Goal: find the share of In replaced by Ga at which the density of In2O3 (Pbcn) reaches 6.30 g/cm³, within 0.04 g/cm³. Calculations with PBE in VASP 6.6.1 answer this. We can run at 0, 37.5, 50, 75 and 100 %, nothing in between.

At 75 % the result is 6.63 g/cm³.

Too high, with no direction known from one run. Second run at 50 %: 6.96 g/cm³.

A straight line through the last two runs reaches the target at about 100 %. The nearest available setting is 100 %, which gives 6.32 g/cm³.

Target reached within the tolerance after three runs, so no further runs are needed.